In this part I wanted to find out at which share of Si replaced by Ge the mean nearest-neighbour distance of SiO2 (P6_3/mmc) reaches 1.610 Å, within 0.003 Å. To answer this I ran calculations with PBEsol in VASP 6.6.1. My calculations are limited to the settings 0, 25, 50, 75 and 100 %.

For a starting point I chose 75 %. This gave 1.671 Å. The first result was too high. To see which direction would bring it down, I also calculated at 50 % and got 1.628 Å.

To go further in the same direction, I ran 0 % next and obtained 1.610 Å. The run at 0 % gave 1.610 Å, which is close enough to 1.610 Å. In total I needed three runs.